For NiPd (R-3m), where does the density of states near the Fermi level hit 1.392 states/eV per atom, to within 0.004 states/eV per atom, as we vary the share of Ni replaced by Co? We find out with PBEsol in SIESTA 5.4.2. We're limited here, because the only settings available for a run are 0, 6.25, 12.5 and 25 %.

Beginning at 12.5 %, the result is 1.415 states/eV per atom. That is too high, and from a single run we can't tell which way to move, so the second run goes at 0 %. It gives 1.473 states/eV per atom. We stepped the wrong way there. Going to 25 %, on the opposite side, gives 1.390 states/eV per atom. That is within the tolerance of the target, so the search stops here. Between the runs, an interpolation puts the exact value of 1.392 states/eV per atom at about 24.00 %.